Using PBEsol+D3(BJ) in GPAW, the density is calculated for candidates from 11 crystals that contain niobium in turn until one lies within 0.20 g/cm³ of 6.04 g/cm³.

The candidates and their known mean atomic mass are as follows.

\begin{tabular}{lrr}
\hline
candidate & structure & mean atomic mass (u) \\
\hline
NbRu & CsCl type & 96.99 \\
Nb3Sn & Pm-3n & 99.36 \\
NbRh & P4/mmm & 97.91 \\
Ti3Nb & Cu3Au type & 59.13 \\
NbRu & P4/mmm & 96.99 \\
NbCo2 & cubic Laves & 70.26 \\
Nb3In & Pm-3n & 98.38 \\
NbRu & Cmmm & 96.99 \\
NbW & Cmmm & 138.37 \\
SrNbO3 & cubic perovskite & 45.70 \\
NbRu3 & Cu3Au type & 99.03 \\
\hline
\end{tabular}

The choice is guided by earlier results for crystals that contain niobium: a higher density is mostly found where the mean atomic mass is higher. Starting with NbCo2, the result is 9.79 g/cm³. Above target. Next is SrNbO3, chosen for its lower mean atomic mass (45.70 u), with the result 5.99 g/cm³. The value falls inside the tolerance. This is the crystal the search was for.